For YCuO2 (P6_3/mmc), we look for the biaxial strain in the (0001) plane that gives a density of 4.993 g/cm³ (within 0.007 g/cm³). Calculations with AM05 in SIESTA 5.4.2 will tell us. Keep in mind that we cannot pick any setting we like. Runs exist for -1, -0.5, 0, +0.5 and +1 % and nothing else.

Our starting point is 0 %. There the value is 5.024 g/cm³.

So far the value is too high. Since stretching a crystal usually lowers its density, the search moves to +1 %. That run gives 4.957 g/cm³.

Fit a straight line to the last two points. The target falls at roughly +0.46 %. So we run at +0.5 %, the nearest setting. We get 4.990 g/cm³.

This is close enough to the target of 4.993 g/cm³. We stop here.